**Tuning the density of CdGeO3 (R-3c) by biaxial strain in the (0001) plane**

I want to find the biaxial strain in the (0001) plane at which CdGeO3 (R-3c) has a density of 7.09 g/cm³, within 0.02 g/cm³. For this, I run MACE-MPA-0 calculations in MACE. I can run the calculations only at the following settings: -2, -1, 0, +1 and +2 %.

I begin with a run at 0 % and obtain 7.19 g/cm³. The last run left the value too high. Given that stretching a crystal usually lowers its density, the next setting should be +2 %. With it I get 7.00 g/cm³. A straight line through the last two runs reaches the target at about +1.1 %. The nearest available setting is +1 %, which gives 7.09 g/cm³. This is close enough to 7.09 g/cm³, so no further run is needed.